Calculations with PBE, run in VASP, are used here to find the biaxial strain in the (001) plane that brings the volume per atom of Cu2HgSnSe4 (I-4) to 25.794 Å³ within 0.040 Å³. The calculations can only be run at a fixed set of settings: -2, -1, 0, +1 and +2 %.

A first calculation is made at -2 %. It returns 25.241 Å³. The result so far is too low, and physics points the way: stretching a crystal usually gives it more volume. Moving accordingly to -1 % gives 25.440 Å³. Drawing a straight line through the last two results points to roughly +0.8 %. The closest setting on offer, +1 %, yields 25.803 Å³. Close enough: the search is complete.